The aim of this part of the work was to locate the strain along [0001] under uniaxial stress for which the uniaxial stress of LiHf2InO6 (R3) equals -2.91 GPa within a tolerance of 0.30 GPa. The calculations were carried out with WC in SIESTA. Since runs are possible only at -2, -1, +1 and +2 %, the answer is restricted to these values.

The search started from +2 %, which gives a value of 2.99 GPa.

It is known that more stretching needs more tensile stress. As the current result was too high, this pointed to +1 % as the next setting, and the run there gave 1.53 GPa.

From a linear estimate through the previous two runs, the target should lie at about -2.0 %. The closest setting that can be used is -2 %, and it gives -3.03 GPa.

This value lies within the tolerance, so the search was complete after three runs.